The goal is a volume per atom of 11.599 Å³ for BaCaTi2O6 (I-42m), give or take 0.080 Å³. The question is what share of Ti replaced by Hf gets there. We use LDA calculations in VASP 6.6.1 to find out. Runs were possible at a fixed set of settings only. These were 0, 25, 50, 75 and 100 %.

At 75 %, the calculation gives 12.778 Å³.

The result is above the target. We need a second point to learn the direction. At 50 %, we get 12.389 Å³.

We keep going the same way, to 0 %. That gives 11.643 Å³.

The value is within the tolerance. No further runs are needed.